**Screening crystals that contain zinc by elastic constant C13**

Among 17 crystals that contain zinc, we look for one with an elastic constant C13 of 89.1 GPa within 3.0 GPa, calculating the elastic constant C13 with PET-OMAD-S in UPET for one candidate at a time. The table below collects the mean nearest-neighbour distance of every candidate from earlier calculations.

```
candidate	structure	mean nearest-neighbour distance (Å)
Mg2Zn3Hg3S8	P3m1	2.400
Zn3Cd3TeS5	P3m1	2.397
Zn3SnTe4	P4/mmm	2.826
LiZn2InSe4	I-42m	2.474
Hf2ZnCuSi4	P-4m2	2.562
HfZnCu2Se4	I-4	2.418
ZnSiO3	R-3	1.817
ZnAg2GeTe4	I-4	2.657
Zn2SiSnSb4	I-4	2.631
Cu2ZnSnS4	I-42m	2.299
ZnCu6Ge	P-6m2	2.555
Ca2ZnN2	I4/mmm	2.041
Zn5CdTe6	P3m1	2.646
MgZnGe2O6	R3	1.902
MgZn2CdTe4	P3m1	2.678
SrZnAsF	P4/nmm	2.509
CdZnS2	R3m	2.371
```

The choice follows a trend from earlier results for crystals that contain zinc: where the mean nearest-neighbour distance is larger, the elastic constant C13 is mostly lower. We begin with ZnSiO3, which gives 96.4 GPa. This is too high, so we turn to a crystal with a larger mean nearest-neighbour distance: Ca2ZnN2, with 2.041 Å, which gives 41.7 GPa. A straight line through the last two results crosses the target at a mean nearest-neighbour distance near 1.847 Å. We therefore calculate MgZnGe2O6, whose mean nearest-neighbour distance of 1.902 Å is closest, and get 89.0 GPa. The result matches the target within the tolerance, which identifies this crystal as the one sought.